PET-OMAD-S calculations in UPET are used to identify, among 10 crystals that contain indium, a crystal whose mean nearest-neighbour distance equals 1.976 Å within 0.040 Å. One candidate is calculated at a time. The table below lists the previously known mean atomic mass of each candidate.

```
candidate,mean atomic mass (u)
ScAl2InSb4 (Pmm2),88
Na2InCl3 (P-3m1),45
InHO2 (Pmn2_1),37
AlIn3Sb3N (Pmm2),94
SrIn2 (P6/mmm),106
InAlN2 (Pmn2_1),42
In2SbAs (R-3m),107
InPd2As (Pmn2_1),101
GaInN2 (Pna2_1),53
GaIn3As3P (Pm),84
```

Earlier results for crystals that contain indium show that a higher mean atomic mass mostly goes with a larger mean nearest-neighbour distance, and this trend is used to guide the choice of candidates.

The first candidate, GaIn3As3P, yields a mean nearest-neighbour distance of 2.505 Å. As the result is too high, GaInN2 is calculated next, its mean atomic mass of 53 u being lower. It yields 1.998 Å. This crystal is therefore the one sought, and the search was ended after two runs.